### Selection of a crystal by Fermi velocity from crystals that contain gallium

To find which of 11 crystals that contain gallium reaches a Fermi velocity of 10.8 ×10⁵ m/s to within 0.3 ×10⁵ m/s, candidates were calculated in turn using LDA as implemented in Quantum ESPRESSO. The table below lists the candidates together with their volume per atom, taken from earlier calculations.

| candidate | structure | volume per atom (Å³) |
|---|---|---|
| GaSi | zinc blende | 21.10 |
| TiGaNi2 | Heusler | 11.87 |
| Ga2InCu | P4/mmm | 16.68 |
| GaP | rock salt | 16.12 |
| TaGaNi2 | Heusler | 12.52 |
| TiGa3 | I4/mmm | 14.70 |
| GaP | WC type | 16.66 |
| GaSi | NiAs type | 17.22 |
| LiGa2Pt | Heusler | 13.65 |
| NbGaNi2 | Heusler | 12.55 |
| HfGaPd2 | Heusler | 15.50 |

Earlier results for crystals that contain gallium show that those with a larger volume per atom mostly have a higher Fermi velocity, and this trend guided the choice. The search begins with Ga2InCu, which gives 12.2 ×10⁵ m/s. As the value is above the target, HfGaPd2 is chosen next for its smaller volume per atom of 15.50 Å³, and it gives 4.5 ×10⁵ m/s. From the last two results, a linear estimate points to a volume per atom of about 16.47 Å³. Among the crystals not yet calculated, GaP (WC type) lies nearest, at 16.66 Å³, and gives 10.7 ×10⁵ m/s. Its result meets the target of 10.8 ×10⁵ m/s within the tolerance, which identifies it as the crystal sought.